**Choosing from crystals that contain vanadium on the basis of Debye temperature**

Candidates are drawn from 10 crystals that contain vanadium, and for each in turn the Debye temperature is calculated with r2SCAN in the unnamed code. The aim is a value of 690 K, within 20 K. The mean atomic mass of each candidate is already known and is listed below.

```
candidate	structure	mean atomic mass (u)
K2TaVO6	Fm-3m	40.61
V6AlSn	Pm-3	56.42
HfV3N4	P4/mmm	48.42
VO2	rutile	27.65
VWC	I-4m2	82.26
VWC2	P-6m2	64.70
VPd2	Immm	87.93
VN	rock salt	32.47
V3Ni	Pm-3n	52.88
VMoGe4	Cmme	72.90
```

In earlier results for crystals that contain vanadium, those with a higher mean atomic mass have mostly shown a lower Debye temperature. The search makes use of this.

The first calculation, for VN, yields 858 K.

With the result above the target, V3Ni follows, having a mean atomic mass of 52.88 u, which is higher. Its result is 552 K.

Drawing a straight line through the two latest results gives a mean atomic mass of roughly 43.68 u. K2TaVO6, with 40.61 u, is nearest among those remaining and returns 679 K.

That result is within the tolerance, and this crystal is therefore the one sought.